Calculations with PBEsol in Quantum ESPRESSO 7.5 are used to establish the thickness of a film with (11-20) faces that gives ZrNbCN (R3m) a work function of 3.287 eV, to within 0.001 eV. Only the settings 4.8, 6.4, 8 and 9.6 Å can be used for runs.

The search is begun at 4.8 Å, where 3.580 eV is found. The first run was made at an extreme of the available settings, and the value obtained was too high. Only the settings on one side therefore remain, and 6.4 Å is taken next. It gives 3.496 eV. The result moved toward the target without reaching it. Continuing to 8 Å gives 3.286 eV. The result agrees with the target, 3.287 eV, to within the tolerance. The search is therefore stopped.